### Finding the strain along [010] under uniaxial stress that gives Cd4Se3S (Cm) the wanted volume per atom

The task is to find the strain along [010] under uniaxial stress that brings the volume per atom of Cd4Se3S (Cm) to 27.310 Å³, within 0.010 Å³, using PBEsol in GPAW 26.7.0. Here the choice is fixed in advance: a run is possible at 0, +1, +2 and +3 % and at no other setting.

At 0 %, the first calculation comes out at 27.127 Å³. With the value too low, and given that stretching a crystal usually gives it more volume, the next setting to try is +2 %. It gives 27.261 Å³. Put a straight line through the last two results and it crosses the target around +2.7 %. The closest setting on offer is +3 %, which gives 27.317 Å³. Here the result is inside the tolerance, and the search is done after three runs.